The minimum direct gap across crystals that contain silicon and the search for a target value

Which of 12 crystals that contain silicon reaches a minimum direct gap of 1.6 eV within 0.2 eV? We answer this by calculating each candidate in turn with PW91 in VASP 6.6.1. We start from the mean atomic mass, which the table gives for each candidate.

| candidate | structure | mean atomic mass (u) |
|---|---|---|
| SiC | P3m1 | 20.05 |
| Si3N4 | I-43d | 20.04 |
| SiGe3O8 | P2/m | 31.16 |
| MgSiO3 | R-3 | 20.08 |
| Si3SnO8 | P2/m | 27.58 |
| ZrSiO4 | Cmmm | 30.55 |
| SiC | P6_3mc | 20.05 |
| Si3Ge5 | P3m1 | 55.93 |
| MgSiO3 | C2/c | 20.08 |
| SiGeO4 | Cmmm | 27.45 |
| SiGe | Pmna | 50.36 |
| SiSn | P3m1 | 73.40 |

Among crystals that contain silicon, a higher mean atomic mass mostly goes with a smaller minimum direct gap, according to earlier results. The search uses this to pick the next candidate. Our first calculation, on Si3Ge5, returns 0.3 eV. Since the value lies below the target, we choose a lower mean atomic mass and calculate SiGe (50.36 u), which gives 0.6 eV. A linear estimate from the last two results suggests a mean atomic mass of about 31.79 u. Among those left, SiGe3O8 is closest with 31.16 u. Its result is 1.7 eV. That matches the target of 1.6 eV, and the search stops after three runs.